Goal for CdI2 (P-3m1): find the number of layers that gives a minimum direct gap of 2.846 eV, to within 0.010 eV. Runs are done in PySCF 2.15.1 at the revPBE+D3(BJ) level. The crystal structures were relaxed beforehand with PBE+D3(BJ). We can set up runs at 1, 2, 3 and 4 layers and at no other setting.

First run at 1 layer: 2.985 eV. Too high on the first run, which already used an extreme setting. The remaining choices all lie on one side. Trying 2 layers: 2.841 eV. Close enough to 2.846 eV. Stopped after two runs.